Screening crystals of space group P222_1 for a prescribed effective hole mass

The question to be answered is which of 10 crystals of space group P222_1 has an effective hole mass of 0.390 mₑ, within 0.020 mₑ. The effective hole mass is calculated for one candidate at a time with r2SCAN in VASP. Earlier calculations give the band gap of the candidates, which is tabulated below.

```
candidate   band gap (eV)
AlGaAg2S4             2.0
ScInAu2S4             1.4
CaMgPb2P4             0.8
HfSi2GeO8             4.4
Mg4HfTiSe8            1.0
Mg4HfTiS8             1.4
AlInAg2Te4            1.0
GaInAg2Se4            0.6
MgCdGe2As4            0.6
AlGaCu2Se4            1.0
```

Earlier results for crystals of space group P222_1 show a tendency for a larger band gap to go with a larger effective hole mass, and this tendency guides the search.

The search is begun with ScInAu2S4, for which 0.681 mₑ is obtained.

This is too high, so a crystal with a smaller band gap is taken next: CaMgPb2P4, whose band gap is 0.8 eV. It gives 0.383 mₑ.

This crystal meets the target within the tolerance, and no further candidates are examined after two runs.